The question here is which of 9 crystals of three elements has a density of 5.8 g/cm³, within 0.1 g/cm³. The density is calculated with CHGNet 0.3.0+D3(BJ) in the chgnet package, for one candidate at a time. The table below lists the mean atomic mass, already known, for each of the candidates.

```
candidate  structure  mean atomic mass (u)
ZnCd4Te5        Imm2                115.30
AlB5N6         P-6m2                 13.76
AlGaO3          C2/m                 28.94
Cd3Hg2S5       I-4m2                 89.87
K6Si2O7       P2_1/c                 26.85
Mg2SeS           R3m                 39.91
ZnPbI4          P3m1                130.03
CoAgO2          R-3m                 49.70
HfTiS4          P2/m                 59.10
```

The candidates are chosen with a rule drawn from earlier results for crystals of three elements, in which those with a higher mean atomic mass have mostly shown a higher density. The search starts with HfTiS4, and the result is 4.9 g/cm³. This is too low, so a crystal with a higher mean atomic mass comes next: Cd3Hg2S5, whose mean atomic mass is 89.87 u. It gives 5.8 g/cm³. This is the crystal that was sought, and the search ends here.